Question: which pressure brings the minimum direct gap of Rb2O (antifluorite) to 4.06 eV, within 0.02 eV? Method: G0W0@HSE06 in VASP. The geometries used here come from an earlier relaxation with HSE06. Calculations can be run at 0, 0.5, 1, 1.5 and 2 GPa and at no other settings.

The search starts at 1 GPa. The result there is 4.16 eV.

The value lies above the target. A second point is needed. At 0.5 GPa, the result is 4.05 eV.

This lies close enough to the target of 4.06 eV. The search stops after two runs.